We search 11 crystals that contain tin for an effective electron mass of 0.49 mₑ, allowing 0.03 mₑ. One candidate at a time is calculated with GLLB-SC in GPAW. The geometries are those obtained by relaxing each crystal with PBE. Before the search, the minimum direct gap of each candidate is known from previous calculations, as listed below.

| candidate | structure | minimum direct gap (eV) |
|---|---|---|
| SrTiSnPbO6 | R3m | 5.048 |
| HfSn3F10 | Pmmm | 4.292 |
| Ge3SnTe2SeS | Pm | 1.337 |
| Si2GeSnO8 | P1 | 5.978 |
| Li2ZnSnSe4 | I-4 | 2.759 |
| Si2Ge3Sn | I-4m2 | 0.460 |
| Ge4SnTe4S | Cm | 0.687 |
| Cs2SnCl6 | Fm-3m | 5.035 |
| GeSn5N8 | Pm | 1.192 |
| HfSnPb2S6 | Pmm2 | 1.606 |
| Si4SnC5 | Cm | 2.377 |

The choice of candidate rests on a trend from earlier results for crystals that contain tin. Those with a larger minimum direct gap mostly show a larger effective electron mass.

Starting with Si2Ge3Sn, the effective electron mass comes out as 0.07 mₑ. Below the target: the next choice is Si4SnC5, with a larger minimum direct gap of 2.377 eV, giving 0.31 mₑ. From a straight line through the two latest results, the target lies at a minimum direct gap of roughly 3.815 eV. We take HfSn3F10, with 4.292 eV, and obtain 0.51 mₑ. That meets the tolerance. The search ends here after three runs.